## Which thickness of a film with (110) faces gives AuSn (P4/mmm) the wanted mean nearest-neighbour distance?

Here I looked for the thickness of a film with (110) faces that gives AuSn (P4/mmm) a mean nearest-neighbour distance of 2.9639 Å, allowing a deviation of 0.0004 Å. All runs used r2SCAN in VASP. Since the calculations can only be done at 4.9, 9.7, 14.6 and 19.5 Å, the question really comes down to which of these settings gets closest.

Starting at 14.6 Å, the value is 2.9647 Å. Too high so far. To see which way the value moves, a second run was made at 4.9 Å, with the result 2.9072 Å. The results at 4.9 Å and 14.6 Å bracket the target. A run at 9.7 Å, between them, gives 2.9638 Å. That is close enough to 2.9639 Å, so no further runs were needed.